Which of 11 crystals that contain tin has a shear modulus of 22.08 GPa, within 0.90 GPa? The shear modulus is calculated for one candidate at a time, with SevenNet-l3i5 in SevenNet 0.13.0.

Earlier calculations provide the volume per atom of all candidates. They are collected in the table below.

```
candidate      structure  volume per atom (Å³)
CoRu2Sn         P4_2/mmc                14.755
In4Si2GeSnO14         Cm                13.335
SiGeSn2O8           Pmmm                10.655
Mg2GeSnS6             R3                20.455
Fe6SiSn             R-3m                12.454
Cd3SnS4             Cmmm                21.789
NaSnS2              Imma                22.415
BaHf2SnO6           Pmm2                14.723
NiAuSn2             P3m1                20.303
Si5Ge6Sn              Cm                22.959
SnTe2              Fd-3m                35.458
```

The search was guided by earlier results for crystals that contain tin. In these, the shear modulus is mostly lower where the volume per atom is larger.

The search starts with BaHf2SnO6. The result is 43.55 GPa. The value is too high. The search moves to a larger volume per atom. Mg2GeSnS6, with 20.455 Å³, gives 24.79 GPa. By a linear estimate, the target lies at a volume per atom of about 21.283 Å³. The nearest candidate left is Cd3SnS4 (21.789 Å³). It gives 22.05 GPa. The crystal meets the condition. The search took three runs.